# Locating a prescribed density within crystals of space group P6/mmm that contain cadmium

This search runs through 8 crystals of space group P6/mmm that contain cadmium one at a time, calculating the density with PBEsol in GPAW 26.7.0, until one gives 8.0 g/cm³ within 0.4 g/cm³.

The mean atomic mass of every candidate is already known and is listed below.

| candidate | mean atomic mass (u) |
|---|---|
| NaCdC12 | 19.97 |
| CdHg2 | 171.20 |
| LiCdC12 | 18.82 |
| CdRe3Ge2 | 136.05 |
| CdAgC12 | 26.03 |
| Cd | 112.41 |
| MgCdC12 | 20.06 |
| CaCd2 | 88.30 |

The search is guided by earlier results for crystals of space group P6/mmm that contain cadmium, in which a higher mean atomic mass mostly came with a higher density.

The calculation for NaCdC12 comes first and yields 2.6 g/cm³.

The value is too low. The candidate CaCd2 has a higher mean atomic mass, 88.30 u, and its result is 5.9 g/cm³.

Linear estimate from the last two results: a mean atomic mass of about 131.78 u. The closest remaining candidate is CdRe3Ge2, at 136.05 u. Result: 12.8 g/cm³.

Fitting a straight line to the last two points places the target near a mean atomic mass of 102.83 u. Cd, with 112.41 u, is nearest among those left and yields 8.8 g/cm³.

Outcome: no crystal found. Taken together, the results and the search rule put the expected mean atomic mass between 88.30 u and 112.41 u. None of the candidates not yet computed falls in this interval. Closest value obtained: 8.8 g/cm³, for Cd.